Which of 11 crystals of three elements has a minimum direct gap of 2.167 eV, within 0.200 eV? We calculate the minimum direct gap one candidate at a time with revPBE+D3(BJ) in Quantum ESPRESSO.

The table below lists the formation energy of each candidate from earlier calculations.

| candidate | structure | formation energy (eV/atom) |
|---|---|---|
| Ga3AsN4 | P3m1 | −0.07 |
| MgHgS2 | R3m | −0.87 |
| KBiO2 | P4mm | −1.21 |
| K3Ca2Cl7 | I4/mmm | −2.37 |
| Cd2SeS | P3m1 | −0.59 |
| Rb3Ca2Cl7 | I4/mmm | −2.40 |
| BeHgS2 | R3m | −0.55 |
| LiBiO2 | P4mm | −1.46 |
| Ga3InN4 | P3m1 | −0.34 |
| Mg2SeS | P3m1 | −1.37 |
| LaAlO3 | cubic perovskite | −3.33 |

Earlier results for crystals of three elements suggest a rule of thumb. If the formation energy is higher, the minimum direct gap is mostly smaller, and this steers the search.

Our first calculation, for Mg2SeS, yields 3.154 eV. We need a lower result, so we take Cd2SeS, with a higher formation energy of −0.59 eV/atom. The calculation gives 0.870 eV. Fitting a straight line to the last two results gives about −1.03 eV/atom for the formation energy. The closest candidate left is MgHgS2 (−0.87 eV/atom), which yields 0.932 eV. Since the value is too low, we try KBiO2, which has a lower formation energy (−1.21 eV/atom). It gives 1.095 eV. After four runs, no remaining candidate has a formation energy between −1.37 eV/atom and −1.21 eV/atom, which is where the results and the search rule put the wanted crystal. The closest result comes from Mg2SeS, with 3.154 eV.